Selecting among crystals that contain aluminium by elastic constant C33

Which of 14 crystals that contain aluminium has an elastic constant C33 of 239.98 GPa, within 10.00 GPa? To answer this, the elastic constant C33 is calculated for one candidate at a time with PET-OMAD-S in UPET 0.3.1. The table below gives the formation energy of each candidate, taken from earlier calculations.

| candidate | formation energy (eV/atom) |
|---|---|
| Al5Hg (P-6m2) | 0.09 |
| TaAl7Rh3W (P312) | −0.38 |
| AlInS3 (R-3) | −0.83 |
| AlBSbN (R3m) | −0.28 |
| Al5B2As7 (R3m) | −0.14 |
| AlAgSiTe4 (I-4) | −0.18 |
| Al4As2S3 (P-6m2) | −0.50 |
| YAlN2 (R-3m) | −1.42 |
| Ti4AlInC2 (P-6m2) | −0.76 |
| AlIn4As5 (R3m) | −0.23 |
| AlAgSi (P4/nmm) | 0.15 |
| Al5InP3N3 (P3m1) | −0.53 |
| Ta2Al5Pt (P4/mmm) | −0.31 |
| Al2InN3 (P3m1) | −0.89 |

The choice is guided by earlier results for crystals that contain aluminium: within that group, those with a higher formation energy mostly show a lower elastic constant C33. First, Al5Hg is calculated, giving an elastic constant C33 of 95.34 GPa. The value is too low. A crystal with a lower formation energy is taken next, Al4As2S3 (−0.50 eV/atom), and gives 141.68 GPa. This is too low, so the next candidate has a lower formation energy: Al2InN3, with −0.89 eV/atom. It gives 370.52 GPa. The last two results, taken on a straight line, point to a formation energy of about −0.67 eV/atom. Of those still untried, Ti4AlInC2 (−0.76 eV/atom) lies closest, and it gives 240.20 GPa. Being within the tolerance, this crystal satisfies the search, and no further candidates are examined.